Which biaxial strain in the (010) plane brings the minimum direct gap of Y2HfTiO7 (Cm) to 4.21 eV, within 0.01 eV? The answer is sought with PBEsol in GPAW. The geometries come from an earlier relaxation with PBE. Calculations are available only at the following settings: -3, -2, -1 and 0 %.

A first calculation at 0 % yields 4.32 eV. Starting at an extreme setting gave a value above the target. The remaining candidates therefore all lie on one side, and -2 % is tried next. The result is 4.27 eV. Moving further in the same direction, to -3 %, gives 4.21 eV. That falls within the tolerance, which ends the search. It took three runs in total.